The aim is to find, by calculation with PET-OMat-S in UPET, the biaxial strain in the (001) plane for which the mean nearest-neighbour distance of CaF2 (fluorite) equals 2.3837 Å within 0.0009 Å. Calculations are available at -1.5, -1, -0.5 and 0 % and at no other settings.

A first calculation is made at 0 % and returns 2.3889 Å. The value so far is too high. Since stretching a crystal usually moves its atoms apart, the next setting is -0.5 %, which gives 2.3831 Å. That is close enough to the target of 2.3837 Å, so no further run is needed. Between the calculated points, interpolation gives about -0.448 % as the setting for exactly 2.3837 Å.